The aim is to find, among 11 crystals that contain magnesium, one with a minimum direct gap of 3.474 eV (tolerance 0.100 eV). Candidates are calculated one by one using optB88-vdW in SIESTA. All structures were relaxed with PBE in an earlier step, and were not relaxed again for these calculations.

The table below gives the known mean atomic mass for every candidate.

| candidate | structure | mean atomic mass (u) |
|---|---|---|
| MgNb2O6 | Cmmm | 34 |
| MgHgW2O8 | P2 | 60 |
| Mg2Zn3CdO6 | P3m1 | 38 |
| MgSiN2 | Pna2_1 | 20 |
| MgZnO2 | Cm | 30 |
| MgCO3 | R-3c | 17 |
| MgNb2O6 | P-42_1m | 34 |
| MgSnB2O6 | R-3 | 26 |
| MgNb2O6 | P4_2/mnm | 34 |
| MgZnW2O8 | P2 | 49 |
| MgCdTe2 | P3m1 | 98 |

For crystals that contain magnesium, earlier results link a higher mean atomic mass to a smaller minimum direct gap in most cases, so candidates were chosen with this in mind.

A first calculation for MgNb2O6 (Cmmm) returns 2.154 eV.

To bring the value up, a candidate with a lower mean atomic mass is needed. MgSiN2, whose mean atomic mass is 20 u, gives 4.586 eV.

Taking the last two results as points on a straight line places the target at a mean atomic mass near 26 u. With 26 u, MgSnB2O6 is the nearest remaining candidate. It gives 3.537 eV.

This crystal meets the target within the tolerance, and the search finished after three runs.